This search looks for the biaxial strain in the (010) plane at which ScAlIn2O6 (Cm) has a volume per atom of 11.85 Å³, within 0.03 Å³. Each run uses SevenNet-0+D3(BJ) in SevenNet. Runs are available only at -2, -1, 0, +1 and +2 %.

Run one is at +1 % and gives 12.16 Å³. The last result was too high. The next setting was chosen on the side indicated by a known effect. That effect is that stretching a crystal usually gives it more volume. With 0 %, the value is 11.99 Å³. The last two runs, joined by a straight line, point to about -0.8 %. The next run is at -1 %, the nearest setting. It gives 11.83 Å³. This is within the tolerance of the target, so the search stops.